Among 15 crystals that contain titanium we look for a crystal whose formation energy is -2.979 eV/atom to within 0.100 eV/atom. Each candidate is calculated separately with r2SCAN, using VASP.

The following table gives the known mean atomic mass of every candidate.

```
candidate	structure	mean atomic mass (u)
Hf2Ti3N5	I4/mmm	57.06
Ti3Pd5	P4/mmm	84.46
Ba2ZrTiO6	Pmm2	50.97
Ti2AlNiCu12	Fmm2	59.00
Ti4AlGaC2	P-6m2	39.02
Ti2VCrC4	C2/m	30.84
CaTi2SnO6	P4mm	35.05
TiVF6	Fm-3m	26.60
Ti8CN3	P2/m	36.41
TiVSi2	Pmmm	38.74
ZrTi2Pb3O9	Pmm2	63.50
MgTi2ZnO6	R3	28.14
ZrTiO4	R-3m	33.85
HfTiTa2Si4	Pmm2	87.57
TiGeO4	P-42_1m	30.75
```

Among crystals that contain titanium, earlier results show a common trend: the higher the mean atomic mass, the higher the formation energy, in most cases. This trend directs the search.

1. We start with TiGeO4, which gives -2.572 eV/atom.
2. Since the value exceeds the target, we turn to a crystal with a lower mean atomic mass, TiVF6 (26.60 u). Its result is -3.519 eV/atom.
3. Linear estimate from the last two results: the target should lie at a mean atomic mass near 28.97 u. The closest remaining candidate is MgTi2ZnO6, with 28.14 u. Its result is -2.995 eV/atom.

The search ends with MgTi2ZnO6, which gives -2.995 eV/atom, close enough to -2.979 eV/atom. This took three runs.